Here is the question. Which of these 12 crystals of space group P4/mmm has a volume per atom of 23.71 Å³, within 1.00 Å³? We calculate the volume per atom one candidate at a time, with PBE in VASP 6.6.1. Before any run, we have the mean atomic mass of each candidate. It is listed below.

| candidate | mean atomic mass (u) |
|---|---|
| Hf2RuGe3 | 112.66 |
| Be2Al5 | 21.85 |
| MgCd2TeSe2 | 89.11 |
| KScS2 | 37.04 |
| RbHoBr4 | 95.00 |
| InBSe2 | 70.89 |
| ZrMo2C2 | 61.43 |
| Tm2I3 | 143.71 |
| TaPbO4 | 75.36 |
| NaCu | 43.27 |
| ScTa2N3 | 74.81 |
| La2AsN | 91.69 |

We can lean on earlier results for crystals of space group P4/mmm. In those, the volume per atom is mostly larger where the mean atomic mass is higher. So we pick candidates with that in mind.

We start with TaPbO4. The result is 11.94 Å³. The result is too low, so the next mean atomic mass should be higher. Hf2RuGe3 has 112.66 u. It gives 16.93 Å³. The value is below the target. Next comes a crystal with a higher mean atomic mass: Tm2I3, at 143.71 u. Its result is 57.22 Å³. Start with the rule that guided the search. Combined with our results, it says the mean atomic mass should lie between 112.66 u and 143.71 u. Then compare that with the candidates still untried. There is no overlap. The nearest we came was 16.93 Å³, for Hf2RuGe3. So we stop here without finding the crystal we wanted.